**How the share of S replaced by Se controls the heat capacity at 300 K of CaS (rock salt)**

Our question concerns CaS (rock salt): what share of S replaced by Se brings its heat capacity at 300 K to 24.23 J/(K·mol of atoms), give or take 0.01 J/(K·mol of atoms)? To find out, we run PET-OMAD-S calculations in UPET. For this task, the runs have been set up at 0, 25, 50, 75 and 100 % and at no other settings.

As a starting point we take 100 %, and the result is 24.27 J/(K·mol of atoms). Since the first run already sat at an end of the range and came out too high, the search can only move the other way. 75 % gives 24.21 J/(K·mol of atoms). Since 75 % and 100 % are neighbouring settings and neither of their results comes within the tolerance of the target, there is nothing left to try, even though the target of 24.23 J/(K·mol of atoms) lies between them. We therefore record 75 %, with 24.21 J/(K·mol of atoms), as the closest setting, and note that linear interpolation puts the target at about 83 %.